Among 12 crystals of space group I4/mmm, is there one whose Fermi velocity comes to 10.555 ×10⁵ m/s, within 0.400 ×10⁵ m/s? The Fermi velocity of each candidate is worked out in turn, using WC in GPAW. Before any of these values were calculated, the structures were relaxed using PBEsol.

For every candidate, the mean atomic mass is known in advance:

| candidate | mean atomic mass (u) |
|---|---|
| In | 115 |
| Fe2CoNi | 57 |
| In3Au | 135 |
| Fe2CoPt | 91 |
| Zn2Au | 109 |
| Cu2Au | 108 |
| InHg2 | 172 |
| Fe2Si | 47 |
| LiAg3 | 83 |
| Na3In | 46 |
| PtBi2 | 204 |
| InPb2 | 176 |

Looking at earlier results for crystals of space group I4/mmm, a higher mean atomic mass generally comes with a higher Fermi velocity. This trend, limited to crystals of space group I4/mmm, shapes the search.

1. First up is In: its Fermi velocity comes out at 15.161 ×10⁵ m/s.
2. To bring the value down, the next choice has a lower mean atomic mass: Fe2Si, at 47 u, giving 2.812 ×10⁵ m/s.
3. A straight line through the last two points suggests a mean atomic mass near 90 u. Of those left, Fe2CoPt (91 u) comes closest, and yields 2.992 ×10⁵ m/s.
4. Since the value is below the target, a crystal with a higher mean atomic mass comes next. Zn2Au, whose mean atomic mass is 109 u, yields 11.957 ×10⁵ m/s.
5. From the last two results, the linear estimate is a mean atomic mass of about 106 u. Cu2Au comes nearest among those not yet tried, with 108 u, and gives 10.466 ×10⁵ m/s.

That settles it: this is the crystal that meets the target of 10.555 ×10⁵ m/s.